**Search among crystals of two elements for a target maximum zone-centre phonon frequency without LO shift**

Of 12 crystals of two elements, which reaches a maximum zone-centre phonon frequency without LO shift of 650.1 cm⁻¹, within 20.0 cm⁻¹? Calculations with PBEsol in the unnamed plane-wave code answer this, one candidate at a time. Values of the mean nearest-neighbour distance, taken from earlier calculations, are listed for all candidates.

| candidate | mean nearest-neighbour distance (Å) |
|---|---|
| AuP2 (P2_1/c) | 2.265 |
| Pd3Pt (Cu3Au type) | 2.745 |
| SiSe2 (P3_221) | 2.301 |
| CdSe (wurtzite) | 2.633 |
| MgF2 (rutile) | 1.990 |
| HgSe (P3_221) | 2.538 |
| Al2O3 (R-3c) | 1.861 |
| SiGe (P-6m2) | 2.395 |
| ZnTe (wurtzite) | 2.625 |
| Cu2O (Pn-3m) | 1.828 |
| MgO (rock salt) | 2.107 |
| CaF2 (fluorite) | 2.347 |

Within crystals of two elements, earlier results show mean nearest-neighbour distance and maximum zone-centre phonon frequency without LO shift mostly moving in opposite directions, a larger mean nearest-neighbour distance with a lower maximum zone-centre phonon frequency without LO shift. This guides the search.

1. Starting with MgF2 gives a maximum zone-centre phonon frequency without LO shift of 500.1 cm⁻¹.
2. The result lies below the target, so Cu2O is tried next, as its mean nearest-neighbour distance is smaller (1.828 Å). It gives 651.2 cm⁻¹.

The result is within the tolerance. This crystal is the one sought, found after two runs.